Matching a wanted formation energy within crystals of space group P4/mmm

Target: a formation energy of −2.736 eV/atom, with a tolerance of 0.100 eV/atom, from a pool of 10 crystals of space group P4/mmm. We calculate candidates one by one with MACE-MPA-0 in MACE. Earlier calculations give the mean nearest-neighbour distance of each candidate. The table below lists them.

```
candidate    mean nearest-neighbour distance (Å)
V3Zn8Pt                                     2.71
LiZr2SbO6                                   2.24
NbCo2Ru                                     2.64
Sr3HfSn2O9                                  2.22
BaTaPO2                                     2.36
MgTiPd2                                     2.74
CsNaAu2                                     3.18
Mn2NiHg3                                    2.82
ZrHfSiB                                     2.56
Ba4Zr3HfO12                                 2.29
```

Among crystals of space group P4/mmm, a larger mean nearest-neighbour distance has mostly gone with a higher formation energy in earlier results. That guides which candidate we try. The first calculation, for V3Zn8Pt, gives a formation energy of −0.095 eV/atom. Too high, which points to a smaller mean nearest-neighbour distance. Sr3HfSn2O9, at 2.22 Å, gives −2.736 eV/atom. So this crystal is the one we were looking for.